Screening hafnium-doped crystals that contain aluminium for a target substitution energy

We have 10 hafnium-doped crystals that contain aluminium and want the one whose substitution energy is 0.17 eV, give or take 0.02 eV. Each candidate is calculated separately with PET-MAD-S 1.6 in UPET 0.3.1. For each candidate, the distance to the site's neighbours is known from earlier work. The table lists them.

```
candidate	crystal structure	defect	mean distance to neighbours (Å)
TiNbAl5Cu	P4/mmm	Hf-doped, cell of 32 atoms	2.869
ScAlN2	R-3m	Hf-doped, +2% biaxial strain in the (0001) plane, cell of 32 atoms	2.189
Sc5AlN6	C2/m	Hf-doped, cell of 24 atoms	2.198
Zr5Al2C3	R-3m	Hf-doped, cell of 30 atoms	2.262
TiAl	P4/mmm	Hf-doped, cell of 32 atoms	2.875
ScAl	CsCl type	Hf-doped, cell of 32 atoms	2.903
TiTaAl2	Cmmm	Hf-doped, cell of 36 atoms	2.888
Ti3NbAl2C2	P3m1	Hf-doped, cell of 32 atoms	2.222
TiAl2	I4_1/amd	Hf-doped, cell of 24 atoms	2.862
ZrAl3	I4/mmm	Hf-doped, cell of 32 atoms	2.894
```

A rule of thumb from earlier work on hafnium-doped crystals that contain aluminium: where the distance to the site's neighbours is larger, the substitution energy is mostly higher. This guides the choice here.

The calculation for Hf-doped Sc5AlN6, the first candidate, gives -0.07 eV.

That is too low, so the next candidate should have a larger distance to the site's neighbours: Hf-doped TiAl2, with 2.862 Å. It gives 0.17 eV.

So this crystal is the one, found after two runs.